### Finding a crystal with a chosen maximum atomic spin moment among crystals of space group P-6m2

Which of 16 crystals of space group P-6m2 has a maximum atomic spin moment of 3.441 μB, within 0.100 μB? We calculate the maximum atomic spin moment one candidate at a time with PBEsol in SIESTA 5.4.2.

The table below gives the density of states near the Fermi level of each candidate, taken from earlier calculations.

```
candidate   DOS within 0.2 eV of the Fermi level (states/eV per atom)
CoBC                                                              1.0
Co3Mo                                                             1.1
NbCrN2                                                            0.7
Y2MnFeO6                                                          0.3
TaCrN2                                                            0.6
Y2MoN2O2                                                          0.3
GaIn2FeTe6                                                        0.6
Mn4HgPb                                                           0.9
MnIn2FeO6                                                         0.1
NbCrSe2                                                           0.4
Mn2AlAs3                                                          0.6
Co3Si2                                                            0.9
Cr2SbTe                                                           0.5
ScCrInC                                                           0.8
MnGa2SnO6                                                         0.2
Ca3VAs2C                                                          0.6
```

Among crystals of space group P-6m2, a higher density of states near the Fermi level has mostly gone with a smaller maximum atomic spin moment in earlier results, which helped direct the search.

The first calculation, for TaCrN2, yields 0.764 μB. The result is below the target, so MnIn2FeO6, with a lower density of states near the Fermi level of 0.1 states/eV per atom, is calculated next and gives 3.969 μB. A straight line through the last two results puts the target at a density of states near the Fermi level of about 0.2 states/eV per atom. Of the remaining candidates, MnGa2SnO6 comes closest (0.2 states/eV per atom), and it gives 3.411 μB. This crystal therefore meets the target of 3.441 μB, which completes the search after three runs.